Screening films that contain gallium for a target ionisation energy

This search covers 13 films that contain gallium, and the aim is an ionisation energy of 6.95 eV within 0.08 eV. Candidates are calculated one by one with PBEsol in Quantum ESPRESSO 7.5. From earlier calculations, the band gaps of the candidates are as follows.

| candidate | crystal structure | film | band gap (eV) |
|---|---|---|---|
| AlGaInP3(010) | Imm2 | 5.9 Å | 0.3 |
| Sc2GaInO6(10-10) | P-3m1 | 11.7 Å | 2.0 |
| Al3Ga2AsP4(010) | Cm | 7.8 Å | 1.2 |
| AlGaO3(10-11) | R-3 | 12.1 Å | 2.7 |
| ScAl2Ga3N6(10-10) | P31m | 14.5 Å | 2.3 |
| Ga2O3(0001) | – | 9 Å, Ga at the surface | 2.9 |
| Ga5SbAs2P2(100) | I-4m2 | 4.0 Å | 0.7 |
| GaCuSO(11-20) | P3m1 | 3.5 Å | 1.5 |
| GaIn2SbAs2(11-20) | P3m1 | 4.3 Å | 1.3 |
| NbGaO4(001) | C2/m | 6.3 Å | 3.8 |
| GaIn4As2P3(11-20) | R3m | 6.2 Å | 0.5 |
| Al3GaSb3P(010) | Cm | 8.5 Å | 0.7 |
| Al3GaIn2As3P3(010) | Cm | 12.1 Å | 1.1 |

Among films that contain gallium, a larger band gap has mostly gone with a higher ionisation energy in earlier results. The choice of candidates follows this trend.

A first calculation, for ScAl2Ga3N6(10-10), yields an ionisation energy of 5.98 eV. The value lies below the target, so the search turns to a larger band gap and takes NbGaO4(001), at 3.8 eV. This gives 6.95 eV. Thus the crystal being looked for is found after two runs.